Question: which of 12 crystals of three elements has a maximum instantaneous d-shell moment of 1.70 μB, within 0.04 μB? The maximum instantaneous d-shell moment is calculated for one candidate at a time with PBEsol+DMFT in w2dynamics. All structures had been relaxed with r2SCAN prior to the calculations. The calculations assume a paramagnet at 600 K. Maximum lasting d-shell moment of each candidate, from earlier calculations:

| candidate | structure | max. lasting moment of a d shell (μB) |
|---|---|---|
| NbRhSi | half-Heusler | 0.1 |
| TaPt6Mo | P-6m2 | 0.2 |
| V6AlSn | Pm-3 | 0.4 |
| TiPdSn | half-Heusler | 0.0 |
| Ba3PdO4 | I4/mmm | 0.0 |
| Co2NiPt5 | I4/mmm | 1.6 |
| NbSiC2 | R3m | 0.1 |
| TiAlN2 | P4/mmm | 0.1 |
| Ti3AlN4 | Pm-3m | 0.1 |
| Cr2AlN | P6_3/mmc | 1.8 |
| Cr4GaIn | P4/nmm | 1.0 |
| Ti2Nb4C3 | P-3m1 | 0.1 |

Guide for the search: in crystals of three elements, earlier results pair a larger maximum lasting d-shell moment mostly with a larger maximum instantaneous d-shell moment.

Starting with TiPdSn, the maximum instantaneous d-shell moment comes out as 1.64 μB. A larger maximum lasting d-shell moment should raise the result. Candidate NbRhSi (0.1 μB) gives 1.71 μB. This crystal meets the target within tolerance, found after two runs. End of search.